Locating the share of Br replaced by I at which MgFeBr3Cl (single layer) reaches a set lattice parameter a

We search for the share of Br replaced by I that brings the lattice parameter a of MgFeBr3Cl (single layer) to 3.923 Å, allowing 0.010 Å, using r2SCAN in VASP. Only the settings 0, 66.7, 83.3 and 100 % can be computed, and the search is restricted to them.

The first run, at 100 %, gives 3.968 Å.

Run one was made at the edge of the available settings. Its value was too high, which leaves settings on one side only. Setting 83.3 % comes next and gives 3.923 Å.

This is within the tolerance, so the search stops here.